## The strain along [110] under uniaxial stress required for a given uniaxial stress of NbCo2Pt (P4/mmm)

This entry determines the strain along [110] under uniaxial stress at which NbCo2Pt (P4/mmm) attains a uniaxial stress of -7.304 GPa, within a tolerance of 0.700 GPa. The calculations use PET-OMat-S and were run in UPET 0.3.1. Only the settings -2, -1, +1 and +2 % are accessible to calculation.

Starting at +1 %, one obtains 3.128 GPa.

The value obtained so far is too high. Since more stretching needs more tensile stress, the next run is made at -2 %, which gives -7.326 GPa.

This value lies within the tolerance, so no further runs are needed.